The question here is at which biaxial strain in the (0001) plane the minimum direct gap of BaTiO3 (R3m) reaches 4.586 eV, within 0.020 eV. I answer it with calculations using HSE06 in VASP 6.6.1. Before these calculations, all structures were relaxed with PBE. The setup allows runs at -1.6, -0.8, 0, +0.8 and +1.6 %, with no settings in between or beyond these.

First run: at 0 %, the value is 4.503 eV. That is lower than wanted. A second run at -0.8 %, to find the direction, gives 4.414 eV. A straight line through the last two runs reaches the target at about +0.75 %. The nearest available setting is +0.8 %, which gives 4.585 eV. This lies within the tolerance of the target, so the search ends here.